Which of 16 crystals of space group Immm has a mean nearest-neighbour distance of 3.42 Å, within 0.04 Å? The mean nearest-neighbour distance is calculated with PBEsol in VASP 6.6.1, one candidate at a time.

The mean atomic mass of each candidate is known in advance, as the table shows:

```
candidate   mean atomic mass (u)
MgPb2S3                       89
Li3NiC4                       16
Ag2PdO2                       71
Hf2Nb2SiN5                    64
AgAu2                        167
Ba2Bi3                       180
KNi2Sb2P2                     66
NbMo3                         95
Zn2BeSe3                      63
Y2AlN3                        41
Sc2GaN3                       34
LuTa2AlO8                     58
TiNbV2O8                      31
Zr2SN2                        49
ZrRu2N3                       56
Y2Sc3N5                       38
```

Earlier results for crystals of space group Immm show a pattern. Those with a higher mean atomic mass mostly have a larger mean nearest-neighbour distance. That helps steer the search.

The first calculation is for AgAu2. It yields 2.85 Å. That is too low, so the next candidate should have a higher mean atomic mass. The choice is Ba2Bi3, whose mean atomic mass is 180 u. It gives 3.40 Å. The result falls within the tolerance. This is the crystal the search set out to find.